### Finding the share of Zn replaced by Mg that gives Zn5HgSe2S4 (Cm) the wanted formation energy

At which share of Zn replaced by Mg does the formation energy of Zn5HgSe2S4 (Cm) reach -1.0424 eV/atom, within 0.0300 eV/atom? I answer this question with PBE calculations in the unnamed code. For this question, I am limited to 0, 20, 60, 80 and 100 %.

My first run is at 20 %. The result is -0.7561 eV/atom. The value is too high. With only one run I cannot tell in which direction to move, so I try 80 % next and obtain -1.0596 eV/atom. That is close enough to the target of -1.0424 eV/atom, and I stop after two runs.